**Finding the right effective hole mass among crystals that contain germanium**

Using PySCF with PBE, we calculate the effective hole mass of 11 crystals that contain germanium one at a time until one comes within 0.070 mₑ of 1.713 mₑ. We used crystal structures relaxed earlier with PBEsol. Earlier calculations give the band gap of each candidate, as listed below.

| candidate | band gap (eV) |
|---|---|
| CsGeBrCl2 (P4/mmm) | 0.4 |
| GeTe (R3m) | 0.4 |
| Si3GePb2C6 (P31m) | 1.4 |
| Si3Ge2PbC6 (P31m) | 1.9 |
| Cs2GePbI6 (Fm-3m) | 0.7 |
| Ge6Te2Se3S (Cm) | 0.3 |
| Si2Ge (P-3m1) | 0.6 |
| SiGeSn2O8 (Cmmm) | 1.3 |
| Ti2GeSnO8 (Immm) | 1.5 |
| Zr2SiGeO8 (Pm) | 2.3 |
| ZrGeO4 (Cmmm) | 1.3 |

For crystals that contain germanium, a larger band gap has mostly gone along with a larger effective hole mass in earlier results. That trend guides which candidate to try. The search opens with CsGeBrCl2, and its effective hole mass is 0.052 mₑ. The value falls short, so we move to Ti2GeSnO8, with a larger band gap of 1.5 eV, and obtain 1.757 mₑ. That settles it: this is the crystal the search set out to find.